**A search of crystals with the rock-salt structure that contain sulfur for a given elastic constant C12**

Out of 8 crystals with the rock-salt structure that contain sulfur we seek one whose elastic constant C12 is 54.1 GPa to within 2.0 GPa, computing the elastic constant C12 for one candidate at a time with PBE in VASP.

Earlier calculations give the formation energy for every candidate, as the following table shows.

```
candidate  formation energy (eV/atom)
ErS                             -2.13
GeS                             -0.20
AsS                              0.24
LaS                             -2.17
MgS                             -1.43
SrS                             -2.15
EuS                             -2.18
InS                             -0.40
```

Among crystals with the rock-salt structure that contain sulfur, a higher formation energy has mostly gone together with a higher elastic constant C12 in earlier results. The search uses this as a guide.

Candidate 1 is LaS, giving 24.6 GPa. The value is too low. We move to a higher formation energy and take InS (-0.40 eV/atom), which gives 54.1 GPa. This crystal is the one that was looked for, so the search ends here.